We search 13 crystals that contain fluorine for a minimum direct gap of 3.1 eV, allowing a deviation of 0.2 eV. The calculations, one candidate at a time, use PBE0 in VASP. The crystal structures used here had been relaxed beforehand with PBEsol.

To guide the choice, the table below lists the mean atomic mass of each candidate, which is already known.

```
candidate	structure	mean atomic mass (u)
BaIF	P4/nmm	94.41
CsIF2	R-3m	74.45
ScTlF4	P4/mmm	54.22
BaCuSeF	P4/nmm	74.71
CsRbSnF6	P3m1	50.12
BaBrF	P4/nmm	78.74
Cs2RbInF6	Fm-3m	58.01
AlF3	ReO3 type	20.99
Ba3In2O5F2	I4/mmm	63.30
NiF2	P4_2/mnm	32.23
CsRbTiF6	P3m1	42.25
Cs2CuSbF6	P4/mmm	56.51
BaClF	P4/nmm	63.93
```

Since earlier results for crystals that contain fluorine show that those with a higher mean atomic mass mostly have a smaller minimum direct gap, we let the mean atomic mass guide our choice.

1. As a first candidate we take Ba3In2O5F2, which gives 5.1 eV.
2. The result lies above the target. Following the rule of thumb, we pick a crystal whose mean atomic mass is higher, namely BaCuSeF (74.71 u), and obtain 3.2 eV.

The search among the crystals is complete, since this one meets the target of 3.1 eV.